The aim was to find the biaxial strain in the (001) plane at which the strain normal to the plane of BAs (zinc blende) reached 0.875 %, within 0.100 %. This was determined by calculations with PBEsol in Quantum ESPRESSO 7.5. Only the settings -2.4, -1.2, +1.2 and +2.4 % were accessible to the calculations.

Starting at +2.4 %, the calculation gave a value of −1.271 %. The current value was too low, and because a crystal that is stretched in a plane usually gets thinner across it, the search turned to the side this implied. At +1.2 % the result was −0.633 %. A linear estimate put the target at approximately −1.6 %. The closest setting that could be used was −1.2 %, where the result was 0.630 %. Although the previous step moved towards the target, it fell short, and a run at −2.4 % followed. The result was 1.257 %. The search therefore found no suitable setting. Of the two neighbouring settings −2.4 % and −1.2 %, whose results lay on either side of the target of 0.875 %, −1.2 % was closer, with 0.630 %. Linear interpolation gave an estimate of about −1.7 %.

All runs from the preceding account are collected in the table below, in chronological order.

| strain (%) | normal strain (%) |
|---|---|
| 2.4 | −1.271 |
| 1.2 | −0.633 |
| −1.2 | 0.630 |
| −2.4 | 1.257 |